Among 9 crystals of four elements, a crystal with a minimum direct gap of 3.8 eV ± 0.1 eV is sought. Candidates are calculated one after another using CP2K at the PBEsol level.

Values of formation energy from earlier calculations are given for all candidates in the following table.

```
candidate	structure	formation energy (eV/atom)
SrZr2PbO6	Amm2	-2.95
K2MgC2O6	R-3m	-1.90
ZrHfPb2O6	P4/mmm	-2.62
BaZnSO	Cmcm	-1.86
Y3Sc4InN8	Pmmm	-1.71
HfSnPb2O6	Amm2	-1.97
LuScTa2O8	Cm	-3.24
LaAlCu2O4	C2/m	-1.97
Zr2HfPb3O9	P3m1	-2.57
```

Among crystals of four elements, a higher formation energy has mostly been found together with a smaller minimum direct gap in earlier results, and the search is guided accordingly.

1. A first calculation for Y3Sc4InN8 gave a minimum direct gap of 0.1 eV.
2. As the last result is too low, LuScTa2O8, with a lower formation energy (−3.24 eV/atom), was calculated next and gave 3.7 eV.

The result lies within the tolerance, and the crystal is taken as the one that was looked for.